The aim is to find the share of W replaced by Ta that brings the Debye temperature of PtW3 (Pm-3n) to 323.95 K, to within 5.00 K. Each run is a calculation with EAM in LAMMPS. Calculations are available only at 16.7, 66.7, 83.3 and 100 %.

The search begins at 83.3 %, which gives 247.01 K.

Too low so far. A second run at 16.7 % is needed to see which way to go, and it gives 327.29 K.

That is close enough to the target of 323.95 K, and the search stops here.